### Selection of a crystal by density of states near the Fermi level from films that contain niobium

We sought, among 11 films that contain niobium, a crystal with a density of states near the Fermi level of 0.625 states/eV per atom to within 0.020 states/eV per atom. Candidates were calculated one after another with PBE using VASP. Earlier calculations provide the mean nearest-neighbour distance for all candidates, as summarised below.

```
candidate       crystal structure                    film  mean nearest-neighbour distance (Å)
Nb3Mo4(110)                  C2/m                   9.2 Å                               2.6254
NbSiAs(100)                P4/nmm                   3.5 Å                               2.5208
NbMo2(0001)             CdI2 type                  14.0 Å                               2.6718
Nb3ZnNi(110)                 I4mm                   7.0 Å                               2.6499
NbMoCN(11-20)                P3m1                   5.9 Å                               2.0684
TiNbO4(100)                  Cmmm                  10.0 Å                               1.9316
NbMo(110)                       –  9 Å, Mo at the surface                               2.6492
NbW2Mo2(100)                 C2/m                   6.5 Å                               2.6448
Nb2Se3(010)                P2_1/m                   6.9 Å                               2.4979
Nb2Rh3Ir3(111)                  –  9 Å, Rh at the surface                               2.6384
Zr3NbC4(11-20)               R-3m                   8.2 Å                               2.2115
```

Earlier results establish a tendency within films that contain niobium: those with a larger mean nearest-neighbour distance mostly have a higher density of states near the Fermi level. The candidates were chosen with this in mind.

For Nb2Se3(010), the first candidate, the calculation yields 0.459 states/eV per atom.

Since the result is too low, Nb3ZnNi(110), whose mean nearest-neighbour distance is larger at 2.6499 Å, was calculated next, giving 1.034 states/eV per atom.

Fitting a straight line to the last two points, the target corresponds to a mean nearest-neighbour distance near 2.5418 Å. NbSiAs(100), at 2.5208 Å, is the nearest candidate left and yields 0.844 states/eV per atom.

The search concluded without a match. On the basis of the results obtained and the rule that guided the selection, the desired crystal should have a mean nearest-neighbour distance between 2.4979 Å and 2.5208 Å, but none of the untried candidates falls within this interval. The closest result was that of Nb2Se3(010), at 0.459 states/eV per atom.